# A target elastic constant C33 among crystals of space group I4mm

We search 10 crystals of space group I4mm for an elastic constant C33 of 269.83 GPa. The tolerance is 10.00 GPa. Candidates are calculated one at a time with r2SCAN in the unnamed plane-wave code. Previous calculations already give one property for each candidate. That property is the formation energy. The table shows it.

```
candidate     formation energy (eV/atom)
Ca4BiAsO                         −1.8413
BaSr2CaSb2O                      −1.8056
TaWGe                             0.0657
Ca4BiSbO                         −1.7956
Ti2V2Si4As3P                     −0.5613
LaGa3Rh                          −0.7715
TiAlIr                           −0.8026
BaSr3Sb2O                        −1.8454
WSiGe                            −0.0631
ScIrSi3                          −0.6616
```

Among crystals of space group I4mm, a higher formation energy mostly goes with a higher elastic constant C33. Earlier results show this. It guides which candidate to try next.

The first candidate is Ca4BiSbO. Its elastic constant C33 comes out as 65.15 GPa.

We are below the target. We pick a crystal with a higher formation energy. That is TiAlIr, with −0.8026 eV/atom, and it gives 196.92 GPa.

Linear estimate from the last two results: formation energy about −0.2532 eV/atom. Closest remaining candidate WSiGe (−0.0631 eV/atom) gives 468.68 GPa.

The linear estimate from the last two results is a formation energy of about −0.6042 eV/atom. Among the remaining candidates, Ti2V2Si4As3P is nearest, with −0.5613 eV/atom. The result is 315.92 GPa.

Drawing a straight line through the last two results gives about −0.7116 eV/atom for the formation energy. Of those left, ScIrSi3 (−0.6616 eV/atom) is nearest: 268.46 GPa.

The target was 269.83 GPa. This crystal meets it, so the search stops here.